We have 11 crystals that contain calcium. We look for one with a band gap of 2.037 eV, within 0.200 eV. Each candidate is calculated separately with r2SCAN, using GPAW 26.7.0. From earlier calculations, each candidate has a known formation energy. The table gives them.

```
candidate          structure  formation energy (eV/atom)
Ca4Te3S                Pm-3m                       -1.97
BaCaMgTeO6             F-43m                       -2.50
Ca4SnBi                 P4mm                       -0.74
CaPb2               P6_3/mmc                       -0.41
CsCaBr3     cubic perovskite                       -2.37
CaB6                   Pm-3m                       -0.47
Ca3AsI3                Pm-3m                       -1.78
SrCaHf2O6             P4/mmm                       -3.54
CsCaH3      cubic perovskite                       -0.51
Ca3LaPb8               P-4m2                       -0.36
Ca2HgH6               I4/mmm                       -0.22
```

To choose, we look at earlier results for crystals that contain calcium. There, a smaller band gap mostly goes with a higher formation energy. The first candidate is Ca3LaPb8. Its band gap comes out as 0.000 eV. The result lies below the target. So we turn to Ca3AsI3, which has a lower formation energy of -1.78 eV/atom. Its value is 1.676 eV. A straight line through the last two results puts the target at a formation energy of about -2.09 eV/atom. Of the crystals left, Ca4Te3S comes nearest, with -1.97 eV/atom. It gives 2.123 eV. This crystal meets the target of 2.037 eV. We stop after three runs.